The search covers 11 crystals of four elements. Sought: an effective hole mass of 0.629 mₑ within 0.020 mₑ, calculated with PBE+D3(BJ) in GPAW, one candidate per run.

Earlier calculations give the following minimum direct gap for the candidates.

```
candidate	minimum direct gap (eV)
PtSnSeS3 (Pm)	0.8
Ga2In2TeS3 (Cm)	0.7
AuBiAsCl (R3m)	1.0
CuBiAsCl (R3m)	0.7
SiSnSe3S (P3m1)	1.0
TaMo2SbO11 (R3m)	2.9
Cu2WSe2S2 (P2)	1.4
ZrTiI2N2 (Pmm2)	0.4
Hf2TiSnS8 (Cm)	0.6
W3MoSe2S6 (P3m1)	1.1
Li2Be2SeC (P4mm)	1.9
```

Among crystals of four elements, those with a larger minimum direct gap have mostly had a larger effective hole mass in earlier results. The choice follows this trend.

The first candidate, Cu2WSe2S2, gives 0.802 mₑ. Since the value is above the target, W3MoSe2S6 follows, with its smaller minimum direct gap of 1.1 eV. It gives 0.721 mₑ. Linear estimate from the last two results: minimum direct gap about 0.8 eV. Closest remaining candidate PtSnSeS3 (0.8 eV) gives 0.381 mₑ. A larger minimum direct gap should raise the result. Candidate AuBiAsCl (1.0 eV) gives 0.618 mₑ. With 0.618 mₑ, AuBiAsCl meets the target. Runs made: four runs.